The question is which strain along [100] under uniaxial stress brings the volume per atom of SiS2 (Ibam) to 22.575 Å³, within 0.007 Å³. It is answered with LDA in CP2K. The data set covers 0, +1.2, +2.4 and +3.6 % and no other settings.

The first run, at +2.4 %, gives 22.620 Å³. So far the result is too high. We know that stretching a crystal usually gives it more volume. This points to 0 %, which gives 22.532 Å³. A linear estimate from the last two runs gives about +1.2 %. We run at the nearest setting, +1.2 %, and get 22.572 Å³. This is close enough to 22.575 Å³. The search is complete.

Each run described above appears in the table below, in order.

| strain (%) | volume per atom (Å³) |
|---|---|
| 2.4 | 22.620 |
| 0 | 22.532 |
| 1.2 | 22.572 |